Which of 12 crystals of space group P3m1 that contain oxygen has a shear modulus of 31 GPa, to within 2 GPa? Candidates are calculated one after another with MACE-MPA-0 in MACE 0.3.16. The formation energy of each candidate is known from earlier calculations and is listed below.

```
candidate     formation energy (eV/atom)
LuScAl2O6                        −3.2751
Mg4HfGeO8                        −2.6841
GdLuO3                           −3.6647
BaSr2Ti2SnO9                     −2.9544
CaTiSO2                          −2.5826
HfHgCO                           −0.6398
MgZn2HgO4                        −1.5156
LiYSO                            −2.3418
MgZnO2                           −2.1694
MgCdO2                           −1.9136
MgHgO2                           −1.4935
ZrTaNbO6                         −2.8204
```

Among crystals of space group P3m1 that contain oxygen, earlier results indicate that a higher formation energy mostly goes with a lower shear modulus. The choice of candidates follows this trend.

The first candidate is BaSr2Ti2SnO9, whose shear modulus comes out as 95 GPa.

That is too high, so the next candidate has a higher formation energy: HfHgCO, at −0.6398 eV/atom. It gives 30 GPa.

The deviation from the target is within the tolerance, which identifies this crystal as the one sought.